Screening crystals of three elements for a wanted value of the band gap

The task is to find, among 10 crystals of three elements, one with a band gap of 3.39 eV ± 0.10 eV. Candidates are calculated one after another with r2SCANh in the unnamed code. The geometries come from a prior relaxation with PBE, a method other than the one used for the properties. The mean atomic mass of each candidate is already known and is listed below.

<table>
<tr><th>candidate</th><th>structure</th><th>mean atomic mass (u)</th></tr>
<tr><td>Mg3ZnO4</td><td>R-3m</td><td>25.3</td></tr>
<tr><td>GaInAs2</td><td>P-4m2</td><td>83.6</td></tr>
<tr><td>GaAlSb2</td><td>Cm</td><td>85.1</td></tr>
<tr><td>Zn2TeS</td><td>P3m1</td><td>72.6</td></tr>
<tr><td>ScInN2</td><td>R-3m</td><td>46.9</td></tr>
<tr><td>YScN2</td><td>C2</td><td>40.5</td></tr>
<tr><td>Sc2AlN3</td><td>I4/mmm</td><td>26.5</td></tr>
<tr><td>ScTaO4</td><td>Cmc2_1</td><td>48.3</td></tr>
<tr><td>NaCrO2</td><td>C2/m</td><td>26.7</td></tr>
<tr><td>NaMnO2</td><td>C2/m</td><td>27.5</td></tr>
</table>

For crystals of three elements, earlier results suggest that the mean atomic mass and the band gap mostly move in opposite directions. Candidates with a higher mean atomic mass are therefore expected to have a smaller band gap.

The first candidate is Zn2TeS, with a band gap of 1.25 eV. The value is too low. We move to a lower mean atomic mass and take YScN2 (40.5 u), which gives 1.03 eV. With YScN2 the value moved away from the target, contrary to the rule of thumb. The mean atomic mass evidently does not decide everything, and the search goes on. Because the last result falls short of the target, Mg3ZnO4 is taken next for its lower mean atomic mass of 25.3 u. Its result is 4.75 eV. Assuming a linear relation through the last two results, the target corresponds to a mean atomic mass of about 30.9 u. The remaining candidate closest to this is NaMnO2, with a mean atomic mass of 27.5 u, and it yields 3.40 eV. This crystal is the one that was looked for, so the search ends here.